### Searching crystals that contain germanium for a given band gap

There are 10 candidates, all crystals that contain germanium. The goal is a band gap of 2.04 eV, with a tolerance of 0.08 eV. Calculations use PBEsol in Elk, one crystal at a time. Before these calculations, each structure was relaxed with r2SCAN. The mean atomic mass of all candidates is already at hand:

\begin{tabular}{lrr}
\hline
candidate & structure & mean atomic mass (u) \\
\hline
Pd6Si2Ge & P-62m & 85 \\
TaGe & zinc blende & 127 \\
HfGeO3 & R3m & 60 \\
GeSe & rock salt & 76 \\
ScAuGe & half-Heusler & 105 \\
GeSnSb2Te5 & Cm & 119 \\
Ge5SnPb4 & I-4 & 131 \\
Si4Ge3Sn & Pmm2 & 56 \\
GeC & P6\_3mc & 42 \\
TiGe & zinc blende & 60 \\
\hline
\end{tabular}

The choice is guided by earlier results for crystals that contain germanium. There, a higher mean atomic mass usually means a smaller band gap.

ScAuGe is calculated first. It gives 0.29 eV. The value lies below the target. A candidate with a lower mean atomic mass is needed. Si4Ge3Sn, at 56 u, gives 0.31 eV. Too low. GeC, with a lower mean atomic mass of 42 u, comes next. It yields 2.04 eV. This is the crystal that was looked for. The search took three runs.